Finding the pressure that gives W3MoSi8 (C2/m) a chosen mean nearest-neighbour distance

At what pressure does the mean nearest-neighbour distance of W3MoSi8 (C2/m) reach 2.587 Å, to within 0.001 Å? We answer this with calculations using optB88-vdW in VASP 6.6.1. We can carry out runs at 0, 2, 4 and 8 GPa and at no other settings.

Starting at 2 GPa, we find 2.602 Å. So far the value is too high. Physics gives a clear hint here: pressure usually brings the atoms closer together. Following that hint, we move to 4 GPa and obtain 2.597 Å. A linear estimate from the last two runs puts the target near 8.0 GPa. The nearest setting we can use is 8 GPa, and it gives 2.587 Å. This result lies within the tolerance, which completes the search.

The following table summarizes each run described so far, keeping the order in which they were made.

```
pressure (GPa)  mean nearest-neighbour distance (Å)
2                                             2.602
4                                             2.597
8                                             2.587
```